### Selecting from crystals that contain silicon on the basis of longitudinal speed of sound

This study searches 13 crystals that contain silicon for a longitudinal speed of sound of 6.1 km/s within 0.1 km/s. Each candidate is evaluated in turn with SevenNet-l3i5 as implemented in SevenNet 0.13.0.

Previously computed values of the mean nearest-neighbour distance are collected for all candidates in the following table.

```
candidate   structure  mean nearest-neighbour distance (Å)
W5SiB2         I4/mcm                               2.3277
Na4SiGeSO5         Cm                               1.9290
W2SiGeO8          I-4                               1.8142
CdSiSb2         I-42d                               2.6781
LuTiSi2O7        C2/c                               1.7263
HfSi4C5           I-4                               1.9134
La2MgSiO6      P4/mmm                               1.9997
BaCa4Si3       P4/mmm                               2.9904
Mg14SiPb         Amm2                               3.0904
NbWSi3C5         P3m1                               1.9340
Lu2Si2O7         C2/m                               1.7447
LuNbSi2O8       I-4m2                               1.7252
Co3IrSi3Ge         R3                               2.3390
```

Previous results for crystals that contain silicon reveal an inverse correlation: those with a larger mean nearest-neighbour distance mostly exhibit a lower longitudinal speed of sound. This informs the order of evaluation.

For the first candidate, CdSiSb2, the calculated longitudinal speed of sound is 3.4 km/s. As this falls short of the target, a crystal with a smaller mean nearest-neighbour distance is chosen next: LuNbSi2O8, with 1.7252 Å, which gives 7.7 km/s. A straight line through the last two results places the target at a mean nearest-neighbour distance of about 2.0798 Å. Of the remaining candidates, La2MgSiO6 (1.9997 Å) comes closest and gives 7.1 km/s. Joining the two most recent results with a straight line indicates a mean nearest-neighbour distance of roughly 2.4572 Å. Co3IrSi3Ge, at 2.3390 Å, is the closest remaining choice and returns 5.1 km/s. From a linear estimate through the last two points, the target should lie at a mean nearest-neighbour distance of approximately 2.1694 Å. We therefore calculate W5SiB2 (2.3277 Å), the nearest remaining candidate, obtaining 5.5 km/s. The search concludes without identifying a suitable crystal. The data gathered so far, together with the search criterion, place the required mean nearest-neighbour distance in the range 1.9997 Å to 2.3277 Å, yet no candidate still awaiting calculation lies in this range. The nearest value, 5.5 km/s, belongs to W5SiB2.